The aim is to find the share of Ga replaced by In at which Al2Ga3As3P2 (Cm) has a lattice parameter c of 16.958 Å to within 0.040 Å. Each run is a PET-OMAD-S calculation in UPET. Only 0, 33.3, 66.7, 83.3 and 100 % can be used as settings for the runs.

We start at 33.3 % and obtain 16.535 Å.

With the value too low and only one point so far, the next calculation is placed at 0 %, which yields 16.285 Å.

By a linear estimate, the target lies at about 90 %. The next run uses 83.3 %, the nearest available, and gives 16.936 Å.

With the result this close to 16.958 Å, within the tolerance, no further runs are needed. The search took three runs.